Target: a band gap of 0.282 eV (tolerance 0.006 eV) for GaAsP2 (single layer), to be reached by adjusting the strain along a shortest lattice vector under uniaxial stress. Method WC, code GPAW. No settings other than -0.75, 0, +0.75 and +1.5 % can be run.

Starting at 0 % gives 0.197 eV.

This is under the target. A second point is needed to see which way to move, so the next run is at +1.5 %: 0.280 eV. That meets the target of 0.282 eV. Search complete.